Exercise: screening sheets that contain indium by effective hole mass

Among 11 sheets that contain indium, one with an effective hole mass of 3.26 mₑ, within 0.07 mₑ, is to be found. Candidates are calculated one by one with PBEsol in GPAW.

From earlier calculations we already know the band gap of every candidate. These values are collected in the following table.

\begin{tabular}{lr}
\hline
candidate & band gap (eV) \\
\hline
Ga7InSe8 & 1.958 \\
In2Si2Te5S & 0.777 \\
Al3In3Te2Se4 & 1.546 \\
Al4GaInTe2Se4 & 1.651 \\
In4TeSeS2 & 1.182 \\
BaIn2Te4 & 0.574 \\
Ga3In3Te2Se4 & 1.470 \\
In2SbI & 1.082 \\
In2Si2TeS5 & 1.667 \\
Al3GaIn2Te2Se4 & 1.883 \\
InI3 & 1.837 \\
\hline
\end{tabular}

For sheets that contain indium, earlier results suggest that the effective hole mass tends to be larger when the band gap is larger. We let this guide the search.

A calculation for Al3GaIn2Te2Se4 comes first and yields 2.07 mₑ. This is too low, so we turn to a crystal with a larger band gap: Ga7InSe8, with 1.958 eV. It gives 3.24 mₑ. We have found the crystal we were looking for, which ends the search.